Which of 9 crystals that contain selenium has a Debye temperature of 274.73 K, within 3.00 K? This was determined by calculating the Debye temperature of one candidate at a time in VASP 6.6.1 with PBEsol. Values of volume per atom known from earlier calculations are listed below for each candidate:

```json
[
  {"candidate": "Ga2AgAsSeS", "structure": "C222_1", "volume per atom (Å³)": 22.7},
  {"candidate": "CaAl2Se4", "structure": "I-4", "volume per atom (Å³)": 25.3},
  {"candidate": "Al2CuSe4", "structure": "spinel", "volume per atom (Å³)": 20.2},
  {"candidate": "MgCd3Se2S2", "structure": "Cmm2", "volume per atom (Å³)": 25.9},
  {"candidate": "HfTiSe4", "structure": "P2_1/m", "volume per atom (Å³)": 21.0},
  {"candidate": "Zn2SeS", "structure": "P3m1", "volume per atom (Å³)": 20.8},
  {"candidate": "Mg2TeSe", "structure": "Pmn2_1", "volume per atom (Å³)": 29.5},
  {"candidate": "Pb6SeS5", "structure": "P-3m1", "volume per atom (Å³)": 26.1},
  {"candidate": "RbCeSeO", "structure": "Pmm2", "volume per atom (Å³)": 30.5}
]
```

Earlier results for crystals that contain selenium indicate that those with a larger volume per atom mostly have a lower Debye temperature, and the choice was guided by this. The first candidate is Pb6SeS5, for which a Debye temperature of 226.93 K is obtained. To bring the result up, HfTiSe4 was tried, having a smaller volume per atom of 21.0 Å³. It gives 253.62 K. This is too low, so a crystal with a smaller volume per atom is taken next: Al2CuSe4, with a volume per atom of 20.2 Å³. It gives 274.57 K. With the target of 274.73 K matched within tolerance, the search ends at this crystal after three runs.